There are 14 crystals that contain indium to choose from. We want one whose formation energy is -1.0295 eV/atom, within 0.0500 eV/atom, and we calculate one candidate at a time with PBEsol in VASP. We start from values found in earlier calculations. The following table gives the volume per atom for each candidate.

```
candidate       structure  volume per atom (Å³)
InCoF4              P-43m                16.949
Zn2InAgTe4          I-42m                30.396
InCuAgPd3            P3m1                15.195
AlGaIn3As5            R3m                26.015
AlGa2In9N12          P31m                14.375
In6SbAs2P3           P3m1                27.797
Sc2AlGaInN5          C2/m                10.538
YGaInN3              Imm2                12.198
Al6GaInN8              Pm                11.150
InBiTeO            P4/nmm                23.535
GaIn4Sb2As3            Cm                29.421
InBP2                P3m1                17.707
InPb                 C2/m                27.897
InNiSn       half-Heusler                19.295
```

Earlier results for crystals that contain indium show that those with a larger volume per atom mostly have a higher formation energy. We use this to guide the choice.

The search opens with InBP2, whose formation energy turns out to be 0.1530 eV/atom.

Too high. To bring the value down, we move to a smaller volume per atom. The next candidate is Sc2AlGaInN5 with 10.538 Å³, and it gives -1.0625 eV/atom.

This crystal meets the target of -1.0295 eV/atom. The search took two runs.